# Finding the biaxial strain in the (001) plane at which Zn2SiGeN4 (Pc) reaches a set band gap

Task: set the biaxial strain in the (001) plane so that the band gap of Zn2SiGeN4 (Pc) is 2.474 eV, within 0.020 eV. Method: PBEsol. Program: VASP 6.6.1. Calculations can be done at 0, +0.75, +1.5 and +2.25 % and at no other setting.

Start at 0 %. The run gives 2.679 eV.

The value from the first run is too high. That run used an extreme setting, so only one direction is left. We take +0.75 % next. The result is 2.576 eV.

From the last two runs, a straight line puts the target at about +1.49 %. At +1.5 %, the closest setting, the run gives 2.466 eV.

This is within the tolerance. The search ends.